The task was to set the biaxial strain in the (001) plane so that Al2GeSe (I-42d) had a density of 3.49 g/cm³, within 0.01 g/cm³. Calculations with optB88-vdW in SIESTA answered it. Runs were possible only at -2.4, -1.6, -0.8 and 0 %.

At 0 %, the first run gave 3.42 g/cm³.

So far the result was too low. It is known that stretching a crystal usually lowers its density. That pointed to -1.6 % as the next setting. The run gave 3.49 g/cm³.

This lay within the tolerance of the target, so we stopped.